This search asks which of 11 crystals of space group Cm that contain arsenic reaches a bulk modulus of 61.4 GPa, within 2.0 GPa. We use MACE-MPA-0+D3(BJ) in MACE 0.3.16 and calculate one candidate at a time. For each candidate, the formation energy is known from previous calculations. These values are collected here.

```
candidate     formation energy (eV/atom)
Al5GaAs4P2                       −0.4549
As2Se2S                          −0.1478
In7As2P3N2                       −0.0607
Al6SbAs3P2                       −0.4064
GaIn4Sb3As2                      −0.1017
Ga3In2As5                        −0.2462
Ga2InSb2As                       −0.1140
Al3Ga3SbAs5                      −0.3117
Ga3In3Sb4AsP                     −0.1090
AlGaIn8As10                      −0.2095
Sb4AsTe4Br                       −0.1682
```

For crystals of space group Cm that contain arsenic, earlier results show that the formation energy and the bulk modulus mostly move in opposite directions, so that a higher formation energy goes with a lower bulk modulus. We used this trend to pick the next candidate.

We begin the search with Al6SbAs3P2 and obtain a bulk modulus of 88.0 GPa. That lies above the target, so we move to Ga3In2As5, which has a higher formation energy of −0.2462 eV/atom. The calculation gives 62.2 GPa. So this is the crystal that was sought, and the search ends at this point.